The task is to find, among 12 films with (100) faces, a crystal whose electron affinity is 2.734 eV to within 0.080 eV. Each candidate is calculated in turn with PBEsol, using Quantum ESPRESSO.

For every candidate the band gap is known from earlier calculations, and the table below summarises these values.

<table>
<tr><th>candidate</th><th>crystal structure</th><th>film</th><th>band gap (eV)</th></tr>
<tr><td>Pb4TeSe2S(100)</td><td>I4/mmm</td><td>9.2 Å</td><td>0.34</td></tr>
<tr><td>Cu2AgCl3(100)</td><td>I-4m2</td><td>7.5 Å</td><td>0.91</td></tr>
<tr><td>AlIn2Cu3O6(100)</td><td>C2/m</td><td>15.2 Å</td><td>0.43</td></tr>
<tr><td>GaInAs2(100)</td><td>Pmn2_1</td><td>6.2 Å</td><td>0.46</td></tr>
<tr><td>AlGa2P3(100)</td><td>Imm2</td><td>7.7 Å</td><td>1.18</td></tr>
<tr><td>GaIn4As4P(100)</td><td>I-4m2</td><td>6.3 Å</td><td>0.25</td></tr>
<tr><td>NaNO2(100)</td><td>Imm2</td><td>5.3 Å</td><td>2.22</td></tr>
<tr><td>KHF2(100)</td><td>I4/mcm</td><td>11.2 Å</td><td>6.90</td></tr>
<tr><td>MgGe3SnO8(100)</td><td>–</td><td>10 Å, Sn at the surface</td><td>3.38</td></tr>
<tr><td>GaAlP2(100)</td><td>Pmn2_1</td><td>3.8 Å</td><td>2.04</td></tr>
<tr><td>GaIn2P3(100)</td><td>Imm2</td><td>6.1 Å</td><td>0.50</td></tr>
<tr><td>Si5C(100)</td><td>I-4m2</td><td>5.4 Å, H-capped</td><td>0.20</td></tr>
</table>

We can guide the search with a trend seen in earlier results for films with (100) faces: where the band gap is larger, the electron affinity is mostly smaller.

We start with AlIn2Cu3O6(100), whose electron affinity comes out as 4.570 eV. Since we are above the target, the next candidate should have a larger band gap. We choose MgGe3SnO8(100), whose band gap is 3.38 eV, and get 2.738 eV. This crystal is therefore the one we were looking for, and the search ends here.